Among 15 crystals that contain zinc, one with a volume per atom of 24.2 Å³ is wanted. Results within 0.7 Å³ count as a match. The volume per atom comes from WC calculations in SIESTA 5.4.2, done for one candidate after another.

The mean atomic mass does not need to be calculated. The table lists it for every candidate.

| candidate | structure | mean atomic mass (u) |
|---|---|---|
| ZnAg2SnS4 | I-42m | 66.01 |
| MgZnCdS3 | P3m1 | 49.71 |
| NaZnSb | P4/nmm | 70.04 |
| Zn3HgSe2S2 | Amm2 | 77.35 |
| Zn4Hg4Se3S5 | Cm | 91.32 |
| Mg3Zn5O8 | Pm | 32.99 |
| Zn5CdTe3Se3 | P3m1 | 88.25 |
| ZnAlSbSe | R3m | 73.27 |
| ZnSiN2 | P3m1 | 30.37 |
| ZnSe | zinc blende | 72.18 |
| MgZn2CdSeS3 | Cm | 55.33 |
| Mg5ZnS6 | C2/m | 31.61 |
| ZnO | rock salt | 40.69 |
| MgZn3O4 | Pm | 35.56 |
| ZnSiO3 | C2/m | 28.29 |

Among crystals that contain zinc, a higher mean atomic mass mostly goes with a larger volume per atom. This is known from earlier results. It helps us choose the next candidate.

For the first run, I chose Mg3Zn5O8. Its calculated volume per atom is 12.4 Å³. The result falls short of the target. The next crystal needs a higher mean atomic mass. ZnAlSbSe fits this with 73.27 u. Its result is 26.6 Å³. A linear estimate from the last two results gives a mean atomic mass of about 66.46 u. The closest remaining candidate is ZnAg2SnS4, at 66.01 u. Its result is 22.7 Å³. A straight line through the last two results puts the target at a mean atomic mass of about 68.80 u. Of the remaining candidates, NaZnSb comes nearest, with 70.04 u. It gives 23.7 Å³. The target of 24.2 Å³ is met within the tolerance. The search over crystals took four runs.